## Adjusting the pressure to bring YSbTe4 (P-6m2) to a target lattice parameter a

At what pressure does the lattice parameter a of YSbTe4 (P-6m2) reach 4.20 Å, within 0.01 Å? To be settled by PBE calculations in VASP 6.6.1. Only 0, 1.5, 3 and 4.5 GPa can be run, and nothing else is available.

The first calculation, at 0 GPa, comes out at 4.37 Å. 3 GPa next, because the value is too high and pressure usually shortens the lattice parameters. Result: 4.21 Å. That meets the target of 4.20 Å within tolerance. No further runs needed.